Which of 13 crystals that contain tantalum has a density of states near the Fermi level of 0.27 states/eV per atom, within 0.02 states/eV per atom? The density of states near the Fermi level is calculated with PBE in CP2K 2026.2, one candidate at a time. Relaxation of the crystal structures preceded these calculations and was carried out with PBEsol. The candidates are listed below together with their mean atomic mass, which is known beforehand.

```
candidate        mean atomic mass (u)
ZrTa2C3 (P-3m1)                    82
TaMo (R-3m)                       138
Ta4N (Pm-3m)                      148
TaSi4C5 (Imm2)                     35
TiTa2C3 (P-3m1)                    74
TaSi3C4 (Pm)                       39
Ta3CrCN3 (Pm)                      81
HfTa2C3 (P-3m1)                    96
TaWC2 (R-3m)                       97
TaSbSe5 (I4mm)                    100
TaNbC2 (P4/mmm)                    74
TaAlC2 (P4/mmm)                    58
TaAl6W (P4/mmm)                    66
```

The choice of candidates is guided by a trend seen in earlier results for crystals that contain tantalum, in which a higher mean atomic mass is mostly accompanied by a higher density of states near the Fermi level.

Calculated first, TaWC2 has a density of states near the Fermi level of 0.37 states/eV per atom. The result exceeds the target, and the search turns to a lower mean atomic mass. The choice is Ta3CrCN3, at 81 u, which yields 0.16 states/eV per atom. The result falls short of the target, and the search turns to a higher mean atomic mass. The choice is HfTa2C3, at 96 u, which yields 0.26 states/eV per atom. The result identifies this crystal as the one sought, which concludes the search.